The search described below seeks the shear strain between [110] and [001] at which GaAs (zinc blende) has a minimum direct gap of 0.387 eV, within 0.004 eV, with every run done with PBE+D3(BJ) in VASP. Runs are available at 0, +0.75, +1.5 and +2.25 % and at no other settings, which means the setting in question can only be one of these.

The first run, at 0 %, gives 0.414 eV. The first run sat at one end of the available settings, and its value came out too high. That left settings on one side only, so the search moved to +0.75 %, which gave 0.385 eV. The result is within the tolerance of the target, which concludes the search.